The target is a mean nearest-neighbour distance of 1.9820 Å for ZrAl2PbO6 (P4/mmm), within 0.0020 Å. The corresponding pressure is located by a sequence of PBEsol calculations in GPAW. Calculations can be carried out only at 0, 4, 8, 12 and 16 GPa.

A first calculation at 16 GPa gives 1.9493 Å.
The current value is too low. It is known that pressure usually brings the atoms closer together. The search therefore moves to 8 GPa, which yields 1.9676 Å.
From a linear estimate based on the last two runs, the target lies at about 1.7 GPa. The next run is therefore made at 0 GPa, the nearest available setting, and gives 1.9887 Å.
A straight line through the last two runs reaches the target at about 2.5 GPa. The nearest available setting, 4 GPa, gives 1.9778 Å.
Between 0 GPa and 4 GPa, two neighbouring settings, the result passes through the target value of 1.9820 Å, yet neither setting gives a result within the tolerance. 4 GPa is the closer of the two, with 1.9778 Å. By linear interpolation, the target would be reached at about 2.5 GPa.